Finding the right biaxial strain in the (001) plane for a target effective hole mass in PbS2O5 (P2_1/c)

At which biaxial strain in the (001) plane does the effective hole mass of PbS2O5 (P2_1/c) come to 1.67 mₑ, within 0.01 mₑ? I tried to answer this with PBEsol calculations in VASP. The settings available to me were limited to 0, +1, +2 and +3 %.

I started at +3 % and got 1.73 mₑ. At the edge of the available range, the first setting gives a value above the target. The search is thus restricted to one side. Setting +2 % is tried next and yields 1.67 mₑ. That is close enough to the target of 1.67 mₑ, so the search ends after two runs.